**Screening of films that contain gallium by electron affinity**

The aim is to identify which of 10 films that contain gallium has an electron affinity of 3.68 eV within 0.02 eV. Candidates are calculated one after another with PBE in VASP.

Below, each candidate is listed with its band gap from earlier calculations.

```
candidate           crystal structure                    film  band gap (eV)
AlGaCu2O4(010)                   C2/m                   5.9 Å          0.975
Ga4As3P(11-20)                    R3m                   4.0 Å          1.613
Al2Ga3N5(110)                       –  8 Å, Al at the surface          1.423
Ga4SbAs2P(010)                     Cm                   4.1 Å          1.445
AlGa2SbAs2(100)                 I-4m2                   4.2 Å          1.029
Al2GaIn2As5(11-20)                R3m                   4.2 Å          1.712
GaCuS2(11-20)                    P3m1                   7.6 Å          0.839
Al3GaInAs5(11-20)                 R3m                   6.2 Å          0.390
GaCuAsBr(11-20)                   R3m                   6.1 Å          1.015
Ga3SbAsP(100)                    Imm2                   4.1 Å          0.842
```

In earlier results for films that contain gallium, the electron affinity is mostly smaller when the band gap is larger. The selection of candidates is based on this. A first calculation is made for GaCuS2(11-20), yielding 4.31 eV. The last result exceeds the target. A candidate with a larger band gap is therefore calculated: Ga4SbAs2P(010) (1.445 eV), which yields 3.75 eV. Drawing a straight line through the last two points, the target should sit near a band gap of 1.521 eV. Ga4As3P(11-20) is nearest among those left, with 1.613 eV, and comes out at 3.69 eV. This is within the tolerance around the target of 3.68 eV, so this crystal is the one sought. The search is ended after three runs.